Calculations with PBE in VASP 6.6.1 are used to locate the biaxial strain in the (100) plane at which AgAu (P4/mmm) has a volume per atom of 17.93 Å³, within 0.02 Å³. Calculations are available only at -0.5, 0, +0.5 and +1 %.

The initial run is made at 0 % and gives 17.83 Å³. It is known that stretching a crystal usually gives it more volume. Given a result that is too low, the search continued with +0.5 %, which gave 17.93 Å³. The run at +0.5 % gives 17.93 Å³, which meets the target of 17.93 Å³. The search took two runs.